The task here is to find the pressure that brings the density of SrRuO3 (I4/mcm) to 6.80 g/cm³, with a tolerance of 0.02 g/cm³. The answer comes from calculations with PBEsol using the unnamed code. Calculations are available only at the following settings: -2, -1, 0, 0.3, 1.5, 3, 5, 7.5 and 10 GPa.

The search begins at 0 GPa, where the result is 6.62 g/cm³. The value so far is too low. Since pressure raises the density, the next setting should lie on the side this indicates, so we try 1.5 GPa. It gives 6.67 g/cm³. A straight line through the last two runs reaches the target at about 5.40 GPa. The nearest available setting is 5 GPa, which gives 6.79 g/cm³. This is within the tolerance of the target, so the search ends here.